### Tuning the minimum direct gap of K2BaGeO4 (I-4) by pressure

At which pressure does K2BaGeO4 (I-4) have a minimum direct gap of 3.51 eV, to within 0.03 eV? We address this with WC calculations in SIESTA. Calculations could be carried out at 0, 3, 6 and 12 GPa and at no other settings.

The first run, at 0 GPa, gives 3.02 eV. Since the first setting lies at one end of the range, a result that is too low leaves only one side open. The search moves to 6 GPa. This run gives 3.43 eV.

The last step went the right way but not far enough. The next run is at 12 GPa, further on. It gives 3.60 eV. Between 6 GPa and 12 GPa there is no further setting to try. The target of 3.51 eV falls between their results, yet neither is close enough. Of the two, 6 GPa comes closest with 3.43 eV. A straight line through both results crosses the target at roughly 8.8 GPa.